Dependence of the lattice parameter c of SiS2 (I-42d) on pressure

The question is at which pressure the lattice parameter c of SiS2 (I-42d) comes to 8.7894 Å to within 0.0100 Å. It is answered by calculations with PET-MAD-S 1.6 in UPET. The available settings are limited to 0, 1.5, 3 and 6 GPa, and each run uses one of these.

The first run is made at 0 GPa and gives 8.7159 Å.

Since the result at the extreme setting was already too low, the search continues on the one remaining side with 1.5 GPa, which gives 8.7285 Å.

The step went in the right direction but not far enough, so the next run is at 6 GPa, further on. It gives 8.9799 Å.

On a linear estimate the target lies at about 2.6 GPa. Of the settings available, 3 GPa is nearest. It gives 8.7909 Å.

This is within the tolerance, and the search ends.